**Finding a prescribed transverse speed of sound within crystals that contain tungsten**

Among 12 crystals that contain tungsten, we seek one with a transverse speed of sound of 3.89 km/s (within 0.09 km/s). Candidates are calculated singly, with HSE06 in the unnamed plane-wave code, until one meets this.

As a guide, the table below shows the mean atomic mass of each candidate, known beforehand.

| candidate | structure | mean atomic mass (u) |
|---|---|---|
| Al2W3Mo3 | R32 | 111.7 |
| NbWMo2 | P4/mmm | 117.2 |
| TaW2Mo | Heusler | 161.1 |
| Zr3WSi2 | Fmm2 | 85.6 |
| Al10WMo | P321 | 45.8 |
| TiAlWC | P-3m1 | 67.7 |
| TaAl10W | P312 | 52.9 |
| NbW4Mo | C2/m | 154.0 |
| Au4W | I4/m | 194.3 |
| TiTaW2 | Heusler | 149.1 |
| WMoN2 | P3m1 | 77.0 |
| TaW2N3 | R32 | 98.4 |

Within crystals that contain tungsten, earlier calculations suggest that a higher mean atomic mass usually comes with a lower transverse speed of sound. That tendency guides which candidate is tried next. Starting with Al10WMo, we obtain a transverse speed of sound of 4.68 km/s. As the result lies above the target, the next choice is Zr3WSi2, with a higher mean atomic mass of 85.6 u. It gives 3.83 km/s. This crystal is therefore the one we were looking for, and no further candidates need checking.